The question is at which share of Sb replaced by As the density of Al3GaSb3P (Amm2) comes to 3.78 g/cm³ to within 0.02 g/cm³. It is answered by calculations with PET-MAD-S 1.6 in UPET. No setting other than 0, 33.3, 66.7 and 100 % can be used in the runs.

Starting at 0 %, the calculation yields 4.22 g/cm³.

The first run used an end setting of the range and its result was too high, so only settings on one side remain. The next is 33.3 %, which gives 4.10 g/cm³.

The step went in the right direction but not far enough, so the next run is at 66.7 %, further on. It gives 3.96 g/cm³.

Not far enough yet. The next setting, 100 %, lies further in the same direction and returns 3.78 g/cm³.

With this result inside the tolerance, the search is concluded.